Using VASP and PW91, the density of 15 crystals of the CsCl type is calculated one candidate at a time until a value of 9.26 g/cm³ within 0.30 g/cm³ is found.

Known values of mean atomic mass for all candidates are given in the following table.

```
candidate	mean atomic mass (u)
HfPt	187
TiCo	53
NbMo	94
TiNi	53
TaMo	138
MgAu	111
GaCo	64
TiPt	121
FePd	81
GaNi	64
ZrPt	143
MnAu	126
AlFe	41
GaRu	85
TiRu	74
```

A trend is known from earlier results for crystals of the CsCl type: a higher mean atomic mass mostly goes with a higher density. It is applied here to guide the choice.

The density of TiCo, taken first, comes out as 6.71 g/cm³.

With the result too low, GaRu is calculated next, as its mean atomic mass of 85 u is higher. The value obtained is 10.17 g/cm³.

By linear estimate, the target corresponds to a mean atomic mass of about 77 u. The next candidate is therefore TiRu, whose mean atomic mass is 74 u. It gives 8.45 g/cm³.

A linear estimate from the last two results places the target at a mean atomic mass near 79 u. The closest remaining candidate is FePd, at 81 u, which yields 9.51 g/cm³.

The crystal sought is thereby found, and no further candidates are examined.